**Step by step: choosing the pressure for a wanted lattice parameter a in Ba2SiO4 (Pnma)**

In this example, the question is at which pressure the lattice parameter a of Ba2SiO4 (Pnma) reaches 7.3150 Å, within 0.0090 Å. To answer it, we run calculations with rigid-ion Morse in LAMMPS. For this question, the allowed settings are 0, 2, 4 and 8 GPa. A run at any other setting is not possible.

At 0 GPa, the first run comes out at 7.4950 Å. So far the value is too high. Since pressure usually shortens the lattice parameters, the next setting should lie on the side this points to, so we try 2 GPa. It gives 7.4384 Å.

Using a straight line through the two latest results, the estimate is about 6.4 GPa. The closest setting we can use is 8 GPa, and it yields 7.3128 Å. That is within the tolerance of the target, so the search is finished.